## Finding the pressure that gives Al6CuRu2 (C2/m) a chosen lattice parameter c

In this part I wanted to find out at which pressure the lattice parameter c of Al6CuRu2 (C2/m) reaches 9.26 Å, within 0.01 Å. To answer this I ran calculations with PBEsol in GPAW. Only 0, 2.5, 5 and 10 GPa could be used as settings in my runs.

At 0 GPa, where I began, the value came out as 9.49 Å. Because pressure usually shortens the lattice parameters, and my value was too high, I tried 5 GPa next and obtained 9.37 Å. I drew a straight line through my last two results, which crosses the target near 9.6 GPa. The nearest setting available was 10 GPa, giving 9.26 Å. That is close enough to the target of 9.26 Å, and the search ended after three runs.